# Finding the thickness of a film with (100) faces at which HfTa4C5 (C2/m) has the desired mean nearest-neighbour distance

Calculations with PET-MAD-S 1.6, run in UPET, are used to find the thickness of a film with (100) faces that gives HfTa4C5 (C2/m) a mean nearest-neighbour distance of 2.1391 Å within 0.0060 Å. Only the settings 4.6, 9.1, 13.7 and 18.3 Å are available for runs.

The initial run at 4.6 Å gives a value of 2.0452 Å.

The first value, obtained at the extreme setting, falls short of the target. Only one side is left open, and the next run, with 13.7 Å, gives 2.1381 Å. With 2.1381 Å at 13.7 Å, the target of 2.1391 Å is met after two runs.